Using MACE-MPA-0+D3(BJ) in MACE, we calculate the formation energy of 14 crystals of space group C2 one after another until one reaches -0.5838 eV/atom within 0.1000 eV/atom.

Earlier calculations report the volume per atom of all candidates, and the table below summarises these values.

```
candidate      volume per atom (Å³)
Nb2ZnCdO7                     14.57
CsCuH2O2                      18.19
Nb2ZnCdS7                     23.97
LaYTa2O8                      13.08
ZrTiI8                        38.49
Ga2In8As8PN                   25.60
AgSbP2Se6                     25.18
Lu4S5O                        21.04
AlGaP2O8                      14.29
KCuH2O2                       14.27
MgSc4HfIn2O12                 14.16
AuSbP2Se6                     25.62
RbCuH2O2                      15.97
AlGaCu2Se2S2                  19.85
```

In earlier results for crystals of space group C2, the formation energy is mostly higher where the volume per atom is larger. This guides which candidate we examine next.

A first calculation for AuSbP2Se6 gives -0.0915 eV/atom. Being above the target, this points to a crystal with a smaller volume per atom, and Nb2ZnCdS7, at 23.97 Å³, yields -0.6392 eV/atom. This crystal therefore matches the target of -0.5838 eV/atom, and the search stops after two runs.